The question addressed here is at which share of Hf replaced by Sn the lattice parameter c of HfO2 (P4_2/nmc) comes to 5.2266 Å, allowing a deviation of 0.0100 Å. Calculations with optB86b-vdW, run in VASP, are used to answer it. Because runs are possible only at 0, 25, 50, 75 and 100 %, any setting outside this list lies beyond what the data set can address.

The initial run is made at 100 % and gives 5.3980 Å. The search began at one end of the settings, where the result turned out too high. Only one direction was left open after that, and the following run, at 50 %, gave 5.2690 Å. A straight line through the last two runs reaches the target at about 34 %. The nearest available setting is 25 %, and the run there gives 5.2239 Å. That result lies close enough to the target of 5.2266 Å, and no further runs were needed.